Target: a mean nearest-neighbour distance of 2.5843 Å for W3MoSi6Ge2 (Pm), within 0.0005 Å. I vary the strain along [010] under uniaxial stress and calculate with r2SCAN, using VASP. The available settings are 0, +1, +2 and +3 %, and nothing in between.

At 0 % the result is 2.5911 Å. Since the first run sat at an extreme setting and gave too high a value, only one direction is left to search. The next run used +1 %. It gave 2.5877 Å. From a straight line through the last two runs: about +2.0 %. Next run at +2 %, the closest I can use. Result: 2.5844 Å. This result is within the tolerance, so no further runs are needed.